For Li2WO4 (spinel), the maximum zone-centre phonon frequency without LO shift depends on the biaxial strain in the (001) plane. Runs with PBEsol in VASP 6.6.1 are used to find where it equals 931.52 cm⁻¹, within 0.60 cm⁻¹. Only the settings -2.4, -1.2, 0, +1.2 and +2.4 % can be computed.

A first calculation at 0 % gives 924.86 cm⁻¹.

This is too low. One run does not show which way to go, so a second run follows at −2.4 %. It gives 931.53 cm⁻¹. This value is close enough to the target of 931.52 cm⁻¹. No further run is needed.